# Target electron affinity in films that contain oxygen: candidate search

Which of 10 films that contain oxygen has an electron affinity of 4.988 eV, within 0.100 eV? The electron affinity is calculated with PBEsol in CP2K for one candidate at a time. The calculations use structures relaxed earlier with PBE. The band gap of each candidate is known from earlier calculations:

```
candidate      crystal structure    film  band gap (eV)
ZrO2(100)               P4_2/nmc   5.4 Å          2.709
TaVO5(100)                Pmn2_1   5.6 Å          1.507
MgSn2O3(010)              P2_1/m   4.0 Å          2.352
InBiO3(100)                 Pnma   9.1 Å          1.649
SrMoO4(001)               I4_1/a  12.2 Å          3.639
SiO2(110)                 C222_1  13.1 Å          1.488
AlAgO2(11-20)               R-3m   5.8 Å          1.383
Cu2O(111)                  Pn-3m   5.0 Å          0.711
ZrTiN2O(010)                  Cc   8.1 Å          1.711
SiGeO4(010)                   Cc  13.3 Å          1.244
```

Earlier results for films that contain oxygen show that those with a larger band gap mostly have a smaller electron affinity. This guides the choice of candidates.

ZrO2(100) is calculated first: 2.265 eV.

The value is too low. SiGeO4(010), with a smaller band gap of 1.244 eV, comes next and gives 5.598 eV.

From a straight line through the last two points, the target corresponds to a band gap of about 1.512 eV. TaVO5(100), at 1.507 eV, comes nearest among those left and yields 5.041 eV.

This crystal is the one sought. Search complete.